Searching crystals of four elements for a chosen formation energy

The search covers 13 crystals of four elements. Its aim is a formation energy of -0.537 eV/atom, within 0.090 eV/atom. Each step is one calculation with PBEsol in VASP. Already known for all candidates is the mean atomic mass. It appears in the table.

```
candidate	mean atomic mass (u)
GaIn3As2N2 (Pmm2)	74.01
Zr2HfV2N5 (R-3m)	53.29
ZrRu6Si3Ge3 (P-6m2)	76.91
FeCo3Ni3Ge (P4mm)	60.17
Al4Ag3AuO8 (Imm2)	47.28
Ti2GeSnO8 (Pmmm)	34.59
Mg3Hg3SeS5 (P31m)	76.16
Mg2ZnCuO4 (P-6m2)	30.19
Al6Sb2As3P (Pm)	55.10
ScAl2InO6 (R32)	30.97
ZrPtSiGe (Pm)	96.75
NaZnBO3 (C2/c)	24.53
Ti2NbVSi4 (Pmmm)	43.99
```

This search draws on earlier results for crystals of four elements. In those, the formation energy was mostly higher when the mean atomic mass was higher. The next candidate is chosen accordingly. For Ti2GeSnO8, the first candidate, the formation energy is -2.426 eV/atom. The value is too low. The search moves to a higher mean atomic mass. For ZrRu6Si3Ge3, with 76.91 u, the result is -0.317 eV/atom. The linear estimate from the last two results is a mean atomic mass of roughly 72.50 u. GaIn3As2N2, with 74.01 u, is the closest of those left, and its result is 0.044 eV/atom. The result for GaIn3As2N2 moved away from the target. This runs against the rule of thumb. So the mean atomic mass is not all that counts. The search goes on. We are above the target, so we go to Al6Sb2As3P, whose mean atomic mass is lower at 55.10 u. This gives -0.306 eV/atom. The last two results, joined by a straight line, suggest a mean atomic mass of about 42.62 u. Among those left, Ti2NbVSi4 (43.99 u) is closest, and it gives -0.498 eV/atom. This crystal meets the target of -0.537 eV/atom. The search ends here.